Share of Pt replaced by Ir needed for a chosen density in Pt (fcc)

Question: at which share of Pt replaced by Ir does the density of Pt (fcc) reach 22.272 g/cm³, within 0.060 g/cm³? We answer this with PBEsol calculations in Quantum ESPRESSO. Runs are only possible at 0, 25, 50, 75 and 100 %.

Run 1 is at 25 % and gives 21.901 g/cm³.

The value is below the target. To find the direction, a second run is made at 50 %. The result is 22.166 g/cm³.

Not far enough yet. Continuing in the same direction, we try 75 %. This gives 22.451 g/cm³.

No setting reaches the target of 22.272 g/cm³. The results for 50 % and 75 % lie on either side of it. Neither is within the tolerance. The closest is 50 %, with 22.166 g/cm³. A straight line between the two results reaches the target at about 59 %.